Tuning the volume per atom of AlGaB2N4 (P-6m2) by pressure

At which pressure does the volume per atom of AlGaB2N4 (P-6m2) come to 10.02 Å³, within 0.04 Å³? I settle this with MACE-MPA-0+D3(BJ) calculations in MACE. The set of settings I can compute is fixed to 0, 1, 2 and 4 GPa, and no other setting can be checked.

My first calculation is at 1 GPa, with a result of 10.70 Å³. The result so far is too high. Since pressure lowers the volume per atom, I move to 4 GPa, which gives 10.04 Å³. This is close enough to 10.02 Å³, so no further run is needed.